A screen of crystals that contain indium for a given Debye temperature

Target: a Debye temperature of 346.04 K ± 20.00 K, sought among 12 crystals that contain indium. Each candidate is a separate PET-MAD-S 1.6 calculation in UPET. Previous calculations supply the mean nearest-neighbour distance of each candidate, shown in the table that follows.

\begin{tabular}{lrr}
\hline
candidate & structure & mean nearest-neighbour distance (Å) \\
\hline
In6PN5 & Cm & 2.191 \\
InCuSeS & P3m1 & 2.403 \\
YGa2InN4 & P2/m & 2.176 \\
AlGaIn6P8 & P1 & 2.461 \\
Sc3Ga2InN6 & C2 & 2.176 \\
ScInN2 & P2/m & 2.264 \\
GaIn2As3 & Imm2 & 2.520 \\
AlInSbN & R3m & 2.155 \\
In2SbP & P4/mmm & 2.907 \\
GaInP2 & P3m1 & 2.412 \\
AlIn2Sb2As & I-4m2 & 2.671 \\
Al5InSb4As2 & P3m1 & 2.583 \\
\hline
\end{tabular}

Earlier results for crystals that contain indium show that those with a larger mean nearest-neighbour distance mostly have a lower Debye temperature, and this guided the choice of candidates.

The first candidate is InCuSeS, with a Debye temperature of 224.11 K. To bring the value up, a candidate with a smaller mean nearest-neighbour distance is needed. In6PN5, whose mean nearest-neighbour distance is 2.191 Å, gives 349.32 K. That matches 346.04 K closely enough, so the search stops after two runs.